A search of crystals that contain fluorine by band gap

I used r2SCAN+rVV10 in VASP to find which of 9 crystals that contain fluorine reaches a band gap of 1.2 eV. The tolerance was 0.2 eV, and each run covered one candidate.

This table lists the known mean atomic mass of every candidate.

```
candidate,mean atomic mass (u)
CaMgF4 (R-3m),23.40
YCuF4 (I-4),38.07
Tl2GeF4 (P-42m),79.63
MgGaF5 (P4/mmm),27.00
KF (CsCl type),29.05
Cs2TlF3 (P-6m2),87.87
PbF2 (fluorite),81.73
LaYF6 (R-3),42.73
KF (P6_3/mmc),29.05
```

The choice was guided by earlier results for crystals that contain fluorine. In those, a higher mean atomic mass mostly came with a smaller band gap.

I started with CaMgF4, which gives 7.3 eV.

That is too high. So the next candidate has a higher mean atomic mass: Cs2TlF3, at 87.87 u. It gives 1.2 eV.

That matches the target of 1.2 eV. The search ends with this crystal, after two runs.